Among 15 crystals of space group Pmm2, a crystal with a maximum zone-centre phonon frequency without LO shift of 806.92 cm⁻¹, within 20.00 cm⁻¹, is sought. Candidates are calculated one after the other with PBEsol in the unnamed code.

For each candidate, the mean nearest-neighbour distance has been determined in earlier calculations. These values are collected in the table below.

| candidate | mean nearest-neighbour distance (Å) |
|---|---|
| Al5InAs6 | 2.4670 |
| Ca2LaTaO6 | 2.0460 |
| In2CuAg | 2.8007 |
| NbVCN | 2.1347 |
| NbMoN2 | 2.1871 |
| GaIn5AsP5 | 2.5141 |
| Li3Ag3Sn2 | 2.8407 |
| Al3InN4 | 1.9232 |
| NbWSiC | 2.2987 |
| W2SiC | 2.2750 |
| AlGa3Bi3N | 2.4809 |
| TaGaCd2As4 | 2.4831 |
| Al2In4AsP5 | 2.4710 |
| BeCdTeSe | 2.4226 |
| Ga6Sb3AsP2 | 2.4932 |

The selection is guided by a trend seen in earlier results for crystals of space group Pmm2: where the mean nearest-neighbour distance is larger, the maximum zone-centre phonon frequency without LO shift is mostly lower.

A first calculation was made for GaIn5AsP5, giving 336.49 cm⁻¹. Since the result was too low, Ca2LaTaO6 was chosen next for its smaller mean nearest-neighbour distance of 2.0460 Å. A value of 811.44 cm⁻¹ was obtained. Since this crystal meets the target, it is taken as the result of the search, which required two runs.